### Finding the pressure that gives YAl4BN6 (P3m1) the mean nearest-neighbour distance I want

Which pressure brings the mean nearest-neighbour distance of YAl4BN6 (P3m1) to 1.8458 Å, within 0.0020 Å, can be answered with PET-OMat-S calculations in UPET, and that is what was done here. The calculations can only be done at 0, 3, 6 and 12 GPa, not at values in between.

A first calculation at 0 GPa comes out at 1.8540 Å.

Because pressure usually brings the atoms closer together, a result that is too high points toward 3 GPa. Running that setting gives 1.8450 Å. The result is within the tolerance, which ends the search after two runs.